The goal is an electron affinity of 2.9 eV, within 0.1 eV, and the candidates are 14 films with (001) faces that contain chlorine. Calculations with PBEsol in VASP 6.6.1 are done for one candidate at a time. Previous calculations provide the band gap for all candidates, summarised here.

| candidate | crystal structure | film | band gap (eV) |
|---|---|---|---|
| Ba2BrCl3(001) | – | 9 Å, Br at the surface | 5.08 |
| CsCl(001) | rock salt | 10.4 Å | 4.73 |
| K2Na3Cl5(001) | – | 14 Å, K at the surface | 4.73 |
| SiGe2Cl(001) | – | 10 Å, H-capped, Cl at the surface | 0.66 |
| Na2AgCl3(001) | – | 8 Å, Na at the surface | 1.92 |
| Ba2Cl3F(001) | – | 9 Å, F at the surface | 4.93 |
| BaCl2(001) | Pnma | 14.0 Å | 5.12 |
| InAgCl2(001) | – | 9 Å, Ag at the surface | 1.99 |
| RbCl(001) | rock salt | 16.3 Å | 4.80 |
| GaCl2(001) | Pnna | 4.7 Å | 4.02 |
| CdCl2(001) | Pnnm | 7.8 Å | 2.93 |
| NaClO4(001) | Cmcm | 7.1 Å | 5.59 |
| CsTlCl2(001) | – | 14 Å, Tl at the surface | 3.42 |
| NaClO3(001) | P2_1/m | 18.7 Å | 5.03 |

For films with (001) faces that contain chlorine, earlier results indicate that the electron affinity is mostly smaller where the band gap is larger. The choice of candidates follows this trend.

The first candidate is BaCl2(001), and its electron affinity comes out at 1.5 eV. The result is below the target. We therefore move to a crystal with a smaller band gap, namely GaCl2(001) (4.02 eV), which gives 2.9 eV. With this result, the search for a crystal near 2.9 eV is complete.